**Finding a wanted band gap among crystals that contain platinum**

The task is to identify, from 12 crystals that contain platinum, a crystal whose band gap equals 3.203 eV within 0.080 eV. I proceed candidate by candidate, calculating the band gap with HSE06 in VASP. Before these calculations, I relaxed the structures with a different method, PBEsol.

The following table shows the mean atomic mass for each candidate, known in advance.

| candidate | structure | mean atomic mass (u) |
|---|---|---|
| PtO2 | Pnnm | 75.7 |
| ZrPtGe | half-Heusler | 119.6 |
| PtGe2Se3 | Immm | 96.2 |
| GdYPt2Sb2 | R3m | 146.6 |
| Rb4TiPtCl12 | P-3m1 | 56.1 |
| PdPtTeSeS2 | P1 | 95.4 |
| Cs2PtI6 | Fm-3m | 135.8 |
| PtSeS | P2_1/c | 102.0 |
| ScPtSb | half-Heusler | 120.6 |
| PtSn4 | Ccce | 134.0 |
| Fe2Ni2Pt5Si | P4/mmm | 123.3 |
| MnPtSb | half-Heusler | 123.9 |

To choose among the candidates, I rely on a trend seen in earlier results for crystals that contain platinum: where the mean atomic mass is higher, the band gap is mostly smaller.

A first calculation, for PtSeS, gives 1.861 eV.

As the value is too low, I went on to PtO2, whose mean atomic mass of 75.7 u is lower. The calculation gives 2.104 eV.

Too low. The next choice is therefore Rb4TiPtCl12, with a lower mean atomic mass of 56.1 u. Its result is 3.257 eV.

With this, I have found the crystal sought. The search took three runs.